## Looking through crystals that contain aluminium for the target formation energy

Goal: find which of 14 crystals that contain aluminium has a formation energy of -1.343 eV/atom, within 0.100 eV/atom. We calculate the formation energy one candidate at a time with RPBE in VASP 6.6.1.

For each candidate, the mean nearest-neighbour distance is already known from earlier calculations. The table collects these values.

\begin{tabular}{lrr}
\hline
candidate & structure & mean nearest-neighbour distance (Å) \\
\hline
Al2O3 & R-3 & 1.8766 \\
AlNiCu2 & F-43m & 2.5306 \\
Sc3AlN4 & Pm-3m & 2.2338 \\
AlPd & CsCl type & 2.6823 \\
AlBSbP & P3m1 & 2.1839 \\
ZrHfAlN3 & P3m1 & 2.1698 \\
AlRh & CsCl type & 2.6146 \\
Al2GaBiSb4 & P-4m2 & 2.7763 \\
AlGaSbN & P-6m2 & 2.4106 \\
TaAl2 & P6\_222 & 2.7388 \\
YScAl2N4 & R3m & 2.1959 \\
NbAl2 & P6\_222 & 2.7483 \\
AlBN2 & P-4m2 & 1.7123 \\
SrTiAl2O6 & I-42m & 1.9895 \\
\hline
\end{tabular}

For crystals that contain aluminium, earlier results link a larger mean nearest-neighbour distance to a higher formation energy in most cases. That guides which candidate comes next.

We begin the search at AlNiCu2, which yields -0.260 eV/atom. We need a lower value and turn to ZrHfAlN3, with a smaller mean nearest-neighbour distance of 2.1698 Å. It returns -1.282 eV/atom. This crystal fits -1.343 eV/atom, so the search closes after two runs.